### Screening of crystals that contain nickel for a target density

This section searches 10 crystals that contain nickel for a density of 9.2 g/cm³, within 0.3 g/cm³. Calculations are done individually with VASP 6.6.1, using LDA. Known values of the mean atomic mass for all candidates are given in the following table.

| candidate | mean atomic mass (u) |
|---|---|
| Fe4CoNiPt2 (R3m) | 91.40 |
| YNiPt4 (Cmmm) | 154.65 |
| FeNiPt2 (P4/mmm) | 126.17 |
| MnFe2Ni2Pd3 (Pmmm) | 75.41 |
| MnAl2Ni (P4/mmm) | 41.90 |
| CoNi3Sn8 (P4/mmm) | 98.72 |
| AlNi2Ge (P4/mmm) | 54.25 |
| NiCu3 (R-3m) | 62.33 |
| NaNi2Au2P4 (P-3m1) | 73.13 |
| Ni3Cu3Sn2 (Pmm2) | 75.52 |

For crystals that contain nickel, earlier results indicate that a higher mean atomic mass mostly goes with a higher density. The next candidate is chosen on this basis. The search starts with YNiPt4, which gives 15.6 g/cm³. Since the value is above the target, Fe4CoNiPt2 is chosen next for its lower mean atomic mass of 91.40 u. It yields 12.6 g/cm³. The result exceeds the target. The next candidate has a lower mean atomic mass: AlNi2Ge (54.25 u), which gives 7.7 g/cm³. The linear estimate is a mean atomic mass of about 65.62 u. Among the candidates not yet calculated, NiCu3 is closest with 62.33 u. It gives 9.7 g/cm³. The four runs completed do not yield the wanted crystal. Taken together with the search rule, they bound its mean atomic mass between 54.25 u and 62.33 u. None of the candidates not yet computed has a mean atomic mass in that interval, so the search stops here. The closest result was NiCu3's, at 9.7 g/cm³.